At what share of Si replaced by Ge does the lattice parameter a of Pd3PtSi4 (Cmc2_1) come to 7.1974 Å? A result within 0.0100 Å is accepted, and each run is made with r2SCAN in VASP. Only a limited set of settings is available for the calculations, namely 0, 25, 50, 87.5 and 100 %.

A starting value of 7.0053 Å is obtained at 0 %. At the first setting, which lies at one end of those available, the value is too low. It follows that the next candidate is 50 %. This run gives 7.1230 Å. A straight-line estimate from the last two runs gives approximately 82 %. The nearest possible setting, 87.5 %, is taken, and a value of 7.2017 Å results. The required value, 7.1974 Å, is reproduced within the tolerance, and the search is concluded.